**Volume per atom of GaAs (zinc blende) as a function of biaxial strain in the (001) plane**

Runs with PBE in ABINIT 10.8.3 are used to find the biaxial strain in the (001) plane at which GaAs (zinc blende) reaches a volume per atom of 24.9 Å³. A deviation of up to 0.1 Å³ is accepted. We can run at 0, +1.5, +3 and +4.5 %. No other settings are possible.

A run at 0 % comes first. It gives 23.7 Å³. The current value is too low. The next setting follows from physics, because stretching a crystal usually gives it more volume. We choose +3 %. It yields 24.5 Å³. By a linear estimate, the target lies at about +4.5 %. The next run is at +4.5 %, the nearest available setting. It yields 24.9 Å³. This is close enough to the target of 24.9 Å³. The search is complete.